The question is which of 14 gallium-doped crystals that contain nitrogen has a maximum gap near the Fermi level of 3.09 eV, within 0.10 eV. The maximum gap near the Fermi level is calculated for one candidate at a time with PBEsol in the unnamed code. The change in volume per atom of every candidate is known from earlier calculations. It is listed below.

| candidate | crystal structure | defect | change in volume (%) |
|---|---|---|---|
| Y3InN4 | I4/mmm | Ga-doped, cell of 32 atoms | −0.3 |
| YScIn2N4 | R-3m | Ga-doped, cell of 32 atoms | −0.6 |
| MnSiN2 | Pna2_1 | Ga-doped, cell of 32 atoms | 0.9 |
| Mg2SiGeN4 | Pc | Ga-doped, cell of 32 atoms | 1.9 |
| BN | wurtzite | Ga-doped, cell of 72 atoms | 2.3 |
| CuPN2 | I-42d | Ga-doped, cell of 32 atoms | 2.4 |
| Ge2SnN4 | P2_1/m | Ga-doped, cell of 42 atoms | 0.5 |
| Mg3BN3 | P6_3/mmc | Ga-doped, cell of 56 atoms | 1.5 |
| CuBC4N4 | P-43m | Ga-doped, cell of 40 atoms | −0.4 |
| CN | Pnnm | Ga-doped, cell of 64 atoms | 3.4 |
| SiGe3Sn2N8 | Cm | Ga-doped, cell of 28 atoms | 0.4 |
| Y2C3N6 | C2/m | Ga-doped, cell of 33 atoms | 2.1 |
| AlN | wurtzite | Ga-doped, cell of 72 atoms | 0.2 |
| Mg2InSbN4 | Pmn2_1 | Ga-doped, cell of 64 atoms | 0.1 |

For gallium-doped crystals that contain nitrogen, the change in volume per atom and the maximum gap near the Fermi level tend to rise together. A larger change in volume per atom usually means a larger maximum gap near the Fermi level. The search uses this pattern.

The first candidate is Ga-doped SiGe3Sn2N8. Its maximum gap near the Fermi level comes out as 1.11 eV.

A result that is too low calls for a larger change in volume per atom. The candidate Ga-doped BN has 2.3 %. It yields 4.92 eV.

The linear estimate from the last two results is a change in volume per atom of roughly 1.4 %. Ga-doped Mg3BN3, with 1.5 %, is the closest of those left, and its result is 1.14 eV.

The last two results, joined by a straight line, suggest a change in volume per atom of about 1.9 %. Among those left, Ga-doped Mg2SiGeN4 (1.9 %) is closest, and it gives 3.15 eV.

This crystal is the one that was looked for.